Using WC in SIESTA, the band gap is calculated candidate by candidate until one of the 10 crystals that contain gallium comes within 0.060 eV of 0.278 eV. Listed below is the formation energy of the candidates, as found in earlier calculations.

| candidate | structure | formation energy (eV/atom) |
|---|---|---|
| Ga5InAs3P3 | P3m1 | -0.2947 |
| AlGaSbAs | Pm | -0.2265 |
| GaInAsN | R3m | -0.1759 |
| Al3GaAg4O8 | R-3m | -1.8483 |
| GaAlSb2 | P3m1 | -0.1218 |
| GaIn3 | Cmmm | 0.0179 |
| GaIn2BiO6 | R3 | -1.5464 |
| GaIn2SbN2 | P3m1 | -0.0949 |
| ScAlGa2O6 | C2/m | -2.5455 |
| AlGa7As5P3 | Cm | -0.3646 |

The choice of candidates follows a pattern seen in earlier results for crystals that contain gallium: a higher formation energy mostly comes with a smaller band gap. First in line is ScAlGa2O6, with a band gap of 1.656 eV. Since the value is above the target, a candidate with a higher formation energy is chosen: AlGa7As5P3, at -0.3646 eV/atom. Its result is 0.873 eV. With the result too high, GaIn3 follows, having a higher formation energy of 0.0179 eV/atom. It gives 0.000 eV. A linear estimate from the last two results gives a formation energy of about -0.1039 eV/atom. With -0.0949 eV/atom, GaIn2SbN2 is the closest of the remaining crystals, and it yields 0.000 eV. Too low. The search turns to Ga5InAs3P3, whose formation energy of -0.2947 eV/atom is lower, and finds 0.239 eV. This is the crystal that was looked for, so the search ends here.